The aim is to find the biaxial strain in the (100) plane that gives TiNbGe2 (Amm2) a Fermi velocity of 4.7 ×10⁵ m/s, within 0.1 ×10⁵ m/s. This is worked out with a series of calculations using PBE in the unnamed plane-wave code. Results can be obtained for -0.75, 0, +0.75 and +1.5 % and nothing in between.

A first calculation at 0 % yields 5.5 ×10⁵ m/s. That is too high, and a single run does not show which way to go, so the next run is at +0.75 %. It gives 5.1 ×10⁵ m/s. On a straight line through the last two points, the target sits at about +1.50 %. The closest setting available is +1.5 %, with a result of 4.7 ×10⁵ m/s. That is within the tolerance, so the search ends here after three runs.